AlInAsP (Pmm2) and its minimum direct gap: a scan of strain along [100] under uniaxial stress

The minimum direct gap of AlInAsP (Pmm2) is calculated at several values of strain along [100] under uniaxial stress with LAK in VASP, until it reaches 1.865 eV to within 0.006 eV. These calculations start from structures that had already been relaxed with PBE. Runs can be carried out at -2, -1, 0, +1 and +2 %, and nowhere in between.

The first run, at 0 %, gives 1.822 eV.

Too low, but with only one point the direction is unclear. A second run at +2 % gives 1.864 eV. The result is within the tolerance, and no further runs are needed.